MgZnTe2 (P-4m2): matching a target band gap by adjusting the biaxial strain in the (001) plane

The question here is at which biaxial strain in the (001) plane the band gap of MgZnTe2 (P-4m2) reaches 1.408 eV, within 0.010 eV. We answer it with PBEsol calculations in GPAW 26.7.0. Runs can be done at 0, +1, +2 and +3 %, but not at any setting in between or beyond.

At 0 %, the first result is 1.539 eV. The first run used the setting at one end of the range, and its value came out too high. That leaves only settings on one side, so the next run uses +2 %. It gives 1.405 eV. That meets the target of 1.408 eV. The search is complete after two runs. Between the runs, an interpolated estimate for exactly 1.408 eV is about +1.96 %.